Question: at which share of As replaced by Sb does the Young's modulus of BAs (zinc blende) reach 183.94 GPa, within 4.00 GPa? Calculations with PET-OMAD-S in UPET 0.3.1 are used to answer it. Runs are possible only at the following settings: 0, 33.3, 66.7, 83.3 and 100 %.

At 83.3 %, the first calculation yields 174.84 GPa.

The result falls short of the target, and one run gives no direction. The second run, at 33.3 %, yields 216.24 GPa.

The last two runs define a straight line that meets the target at about 72 %. At 66.7 %, the nearest setting available, the result is 184.85 GPa.

That lies within the tolerance, so no further run is needed. Total: three runs.